Which of 8 oxygen vacancies in crystals that contain oxygen had a defect formation energy of 5.29 eV, within 0.10 eV? We calculated one candidate after another with SevenNet-l3i5+D3(BJ) in SevenNet.

The table below lists the maximum shift of a host atom of each candidate from earlier calculations.

| candidate | crystal structure | defect | max. shift of a host atom (Å) |
|---|---|---|---|
| BaSrTi2O6 | R3m | O vacancy (5-fold site), cell of 29 atoms | 0.262 |
| Al2CdSnO6 | P-3m1 | O vacancy (next to 1 Al), cell of 29 atoms | 0.566 |
| ZrHf2TiO8 | Pm | O vacancy (next to 1 Ti), cell of 23 atoms | 0.282 |
| ZrHf2GeO8 | I-42m | O vacancy (3-fold site), cell of 23 atoms | 0.118 |
| ZnH2O2 | – | O vacancy, sheet, cell of 34 atoms | 1.098 |
| NaAs3H2O9 | P-1 | O vacancy (site 4 of 9), cell of 29 atoms | 0.317 |
| ZrHfSi2O8 | I-4m2 | O vacancy (site 1 of 2), cell of 35 atoms | 0.272 |
| AlGaIn2O6 | Cm | O vacancy (next to 3 In), cell of 29 atoms | 0.499 |

In earlier results for oxygen vacancies in crystals that contain oxygen, the defect formation energy was mostly lower when the maximum shift of a host atom was larger. The candidates were chosen with this in mind.

The search began with the O vacancy in NaAs3H2O9, at 2.69 eV.

This was too low, so the next candidate had a smaller maximum shift of a host atom: the O vacancy in ZrHf2GeO8, at 0.118 Å. It gave 6.43 eV.

A linear estimate from the last two results gave a maximum shift of a host atom of about 0.179 Å. The closest remaining candidate was the O vacancy in BaSrTi2O6 (0.262 Å), which gave 5.18 eV.

The search closed after three runs without a result. Judged by the values obtained and the rule guiding the search, the maximum shift of a host atom sought lay between 0.118 Å and 0.262 Å. None of the candidates not yet computed fell within those limits. The closest value was 5.18 eV, for the O vacancy in BaSrTi2O6.